## Sr2MgMoO6 (I4/m): strain along [100] under uniaxial stress needed for a given volume per atom

At which strain along [100] under uniaxial stress does Sr2MgMoO6 (I4/m) have a volume per atom of 12.08 Å³? Tolerance 0.02 Å³. Runs use r2SCAN+D3(BJ) in the unnamed plane-wave code. We can compute at -2.4, -1.2, 0, +1.2 and +2.4 % and at no other settings.

At 0 % the value is 12.16 Å³. The result is too high. From physics, stretching a crystal usually gives it more volume. So the search goes to -2.4 %. It gives 12.02 Å³. A line through the last two points hits the target near -1.4 %. Closest option is -1.2 %. Got 12.09 Å³. Close enough to 12.08 Å³. Search done after three runs.